At which strain along [001] under uniaxial stress does the minimum direct gap of Si3GeO8 (Pmmm) come to 3.95 eV, within 0.01 eV? This is determined with PBE in FLEUR MaX-R8.1. Structures relaxed previously with PBEsol were used for these calculations. No settings other than -1.5, -1, -0.5 and 0 % were considered in the runs.

The first calculation, at -1 %, results in 4.04 eV. Too high a value is obtained, so a second run is made at -0.5 % to establish the direction. The result is 4.00 eV.

Linear estimation from the last two results gives about +0.12 %. At 0 %, the nearest setting available, 3.95 eV is obtained. The target of 3.95 eV is met within the tolerance, and the search is stopped.